# Screening the effective hole mass of crystals of space group P1

The search covers 9 crystals of space group P1, looking for an effective hole mass of 0.57 mₑ with a tolerance of 0.05 mₑ. Each candidate is calculated separately with PBE in VASP 6.6.1.

Values of the band gap, known from earlier calculations, are given for each candidate in the table below.

| candidate | band gap (eV) |
|---|---|
| Al5Sb3AsP | 1.23 |
| In2CuSe3Br | 0.56 |
| GeSnSb4S8 | 1.25 |
| HfTiSi2N4O2 | 2.47 |
| Ba2SeS3 | 1.16 |
| Ga5SbAsP3 | 0.80 |
| Si2GeSn3S12 | 1.57 |
| Mg3ZnSi2Ge2N8 | 2.95 |
| Ca4Zr4S11O | 1.36 |

Earlier results show a trend among crystals of space group P1: the band gap and the effective hole mass mostly rise together, so a larger band gap points to a larger effective hole mass. The candidates are chosen accordingly. For GeSnSb4S8, the first candidate, the result is 0.68 mₑ. With the result above the target, the search moves to a smaller band gap and takes Ba2SeS3 (1.16 eV), which gives 1.32 mₑ. Ba2SeS3 does not follow the rule of thumb, since its result lies further from the target. Factors besides the band gap play a part, and the search continues. With the result above the target, the search moves to a smaller band gap and takes In2CuSe3Br (0.56 eV), which gives 0.59 mₑ. This is the crystal that matches 0.57 mₑ, found after three runs.